Reaching a set ionisation energy in C (P6_3/mmc) by changing the thickness of a hydrogen-capped film with (10-10) faces

The question is at which thickness of a hydrogen-capped film with (10-10) faces the ionisation energy of C (P6_3/mmc) reaches 3.3 eV, within 0.1 eV. We answer it with PBEsol calculations in GPAW. The available runs are at 4.3, 6.5, 8.7 and 10.8 Å only.

The first calculation is at 4.3 Å, and it gives 3.6 eV. The first run used an end of the available range and gave a value above the target. Only settings on one side remain, so 8.7 Å is run next. It gives 3.0 eV. Since 4.3 Å and 8.7 Å bracket the target, the next run is at 6.5 Å, between them: 3.2 eV. That is within the tolerance, so the search stops here.